The task is to find the pressure at which LiH (rock salt) has an elastic constant C11 of 130.4 GPa, to within 7.0 GPa. The calculations use PBEsol in Quantum ESPRESSO 7.5. Only the following settings are available for runs: 0, 5, 10 and 20 GPa.

A first calculation at 10 GPa yields 165.4 GPa.

The first value lies above the target. To learn which way to move, we add a run at 0 GPa, giving 90.2 GPa.

A straight line through the last two runs reaches the target at about 5.3 GPa. The nearest available setting is 5 GPa, which gives 129.2 GPa.

Since this is within the tolerance, the search is finished after three runs.